Which of 9 crystals of space group R-3m has a phonon-limited resistivity at 300 K of 35.8 μΩ cm, within 1.0 μΩ cm? We calculate the phonon-limited resistivity at 300 K one candidate at a time with PBEsol in the unnamed code. Earlier calculations give the Drude plasma energy of each candidate:

```
candidate  Drude plasma energy (eV)
W3Mo2                         7.929
Ga2SbP                        7.860
Al2SbP                        6.657
InCd2N                        5.110
Hf2Al3Ni                      3.600
AuSn2                         7.371
Ti2Mo3                        4.362
In2SbP                        6.593
Ti3N2                         2.497
```

For crystals of space group R-3m, earlier results link a higher Drude plasma energy mostly to a lower phonon-limited resistivity at 300 K. This guides the selection. The calculation begins with Ti2Mo3 and yields 27.2 μΩ cm. To raise the result, the next candidate has a lower Drude plasma energy: Hf2Al3Ni at 3.600 eV, yielding 35.9 μΩ cm. The search stops here: this is the crystal sought.